# Crystals that contain zinc: screening for a given band gap

I looked for a crystal among 14 crystals that contain zinc with a band gap of 3.7 eV, give or take 0.1 eV. Each candidate was calculated in turn with HSE06@PBE in GPAW 26.7.0. I used structures that had already been relaxed with PBEsol. The table below lists the mean atomic mass of each candidate, which was already known.

```
candidate       structure  mean atomic mass (u)
ZnCd2SeS2            P3m1                 72.22
Zn3SeS2             I-4m2                 56.54
K4ZnAs2              R-3m                 53.09
ZnCdSi2S6              R3                 42.63
Zn3Al2GaIn3O12         Cm                 40.77
Zn4SeS3                Pm                 54.58
LiZn5O3F5             R3m                 34.06
ZnHgSnTe3            Imm2                127.91
Mg2ZnCd3O6             Cm                 45.60
MgZn3Se4               Cm                 67.04
CaZn2Cd3S6           P3m1                 58.37
KLiZnS2             I-4m2                 35.11
Zn3CdTe2Se2            Pm                 90.21
Mg6Zn2Te7Se          Imm2                 78.05
```

Among crystals that contain zinc, a higher mean atomic mass has mostly gone with a smaller band gap in earlier results, so I let that guide which candidate to try.

1. First candidate: Mg6Zn2Te7Se, with 1.1 eV.
2. Below the target, so I went to a lower mean atomic mass. LiZn5O3F5 (34.06 u) gives 3.8 eV.

That is close enough to 3.7 eV, so the search ends with this crystal.